Strain along [0001] under uniaxial stress as a handle on the density of Sc2AlGa3N6 (P3m1)

Here's a search for the strain along [0001] under uniaxial stress at which Sc2AlGa3N6 (P3m1) has a density of 5.577 g/cm³ (tolerance 0.007 g/cm³). All runs are MACE-MPA-0, done in MACE. Keep in mind that runs are only possible at -2, -1, 0, +1 and +2 %, so the answer has to be one of those settings.

First run: 0 %, giving 5.610 g/cm³. The current value is too high, and stretching a crystal usually lowers its density. That makes +2 % the sensible next step. It gave 5.538 g/cm³.

A straight-line fit to the last two runs points to about +0.9 %. The nearest setting is +1 %, with a result of 5.574 g/cm³. Good enough, as it's inside the tolerance, and the search ends there.